Searching crystals that contain germanium for a crystal with the wanted band gap

Among 12 crystals that contain germanium, I look for one with a band gap of 5.82 eV, within 0.20 eV, calculating one candidate at a time with HSE06 in VASP 6.6.1. For the structures, I rely on relaxations done with r2SCAN before the present calculations.

I start from the known mean atomic mass of the candidates, listed here.

| candidate | mean atomic mass (u) |
|---|---|
| Cd4Ge3SnAs8 (C2) | 86.6 |
| HfGeO4 (P4/nbm) | 52.5 |
| Mg2Ge (P4/nmm) | 40.4 |
| Y2Ge2O7 (C2/c) | 39.6 |
| ZrHf3Si3Ge (Pm) | 97.9 |
| Si5Ge3 (Pmm2) | 44.8 |
| TiSi2GeO8 (P3m1) | 25.4 |
| GeSnP2 (I-42d) | 63.3 |
| Rb3AuGe4 (Pmmn) | 93.0 |
| Ti2SiGeO8 (Imm2) | 27.0 |
| ZrHfTiGeO8 (P222) | 43.2 |
| Ge8Se5S3 (C2/m) | 67.0 |

Earlier results for crystals that contain germanium show that those with a higher mean atomic mass mostly have a smaller band gap, and I use that to guide the choice.

First comes Rb3AuGe4. Its band gap is 1.39 eV. The value is too low. Next is HfGeO4, with a lower mean atomic mass of 52.5 u, and it gives 5.85 eV. This lies within the tolerance, so the search ends with this crystal after two runs.